# Locating a target density among crystals of four elements

To identify which of 12 crystals of four elements reaches a density of 2.615 g/cm³, within 0.200 g/cm³, the candidates are calculated in turn with r2SCAN+D4 in VASP 6.6.1.

For every candidate, the mean atomic mass is already available, as listed below.

```
candidate    structure  mean atomic mass (u)
GaSb3Te2S4          Cm                  81.8
Zn3Bi2S2Cl8       C2/m                  64.1
AlB2PN2           P3m1                  17.9
GaInAg2O4         P2/m                  58.0
GaInTeSe            Pm                  97.8
Li2H2SeO5         P2_1                  17.5
In4SbAs2P          R3m                  95.2
AuSbPBr           P3m1                 107.4
BaAlCuH6         F-43m                  26.0
Bi4Se3SCl4          Pm                 103.9
Mg3Bi2S2Cl8       C2/m                  55.9
Al2AgAuO4        P-6m2                  52.9
```

For crystals of four elements, a higher mean atomic mass has mostly been found together with a higher density. The next candidate is chosen on this basis. As the first candidate, Bi4Se3SCl4 is calculated, and its density comes out as 6.201 g/cm³. The value lies above the target. The next candidate, BaAlCuH6, has a lower mean atomic mass (26.0 u) and yields 3.738 g/cm³. The result exceeds the target, and a candidate with a lower mean atomic mass is therefore chosen, namely Li2H2SeO5 (17.5 u). It yields 2.669 g/cm³. The crystal sought is thus found after three runs.